The goal is a maximum zone-centre phonon frequency without LO shift of 831.61 cm⁻¹, within 10.00 cm⁻¹, found among 14 crystals of space group P4/mmm that contain oxygen. The maximum zone-centre phonon frequency without LO shift of each candidate is calculated in turn with PET-OMat-S in UPET. Earlier calculations give the bulk modulus for each candidate:

\begin{tabular}{lr}
\hline
candidate & bulk modulus (GPa) \\
\hline
PrAlSO2 & 140 \\
CsYV2O6 & 161 \\
Sr2MnFeO6 & 124 \\
BaSrTa2O6 & 178 \\
Sr2TaVO6 & 153 \\
BaZrAl2O6 & 184 \\
La2CoSiO6 & 154 \\
RbYCr2O6 & 150 \\
CaFe2PbO6 & 132 \\
La3Al2FeO9 & 156 \\
TcWO6 & 211 \\
TeSeO2 & 57 \\
KGdMo2O6 & 158 \\
TiVPb2O6 & 165 \\
\hline
\end{tabular}

For crystals of space group P4/mmm that contain oxygen, the bulk modulus and the maximum zone-centre phonon frequency without LO shift have mostly risen together in earlier results. So we pick candidates with that in mind. The search opens with TeSeO2, whose maximum zone-centre phonon frequency without LO shift is 510.61 cm⁻¹. That is too low, so next is a crystal with a higher bulk modulus. This is PrAlSO2, at 140 GPa, and it gives 508.93 cm⁻¹. Against the rule of thumb, PrAlSO2 ends up further from the target. The bulk modulus is not the only thing that matters here. Since the result is too low, we turn to TcWO6, which has a higher bulk modulus (211 GPa). It gives 934.53 cm⁻¹. Drawing a straight line through the last two results, the target should lie near a bulk modulus of 194 GPa. The closest remaining candidate is BaZrAl2O6 (184 GPa), which gave 834.47 cm⁻¹. This is the crystal we were looking for, so the search stops here.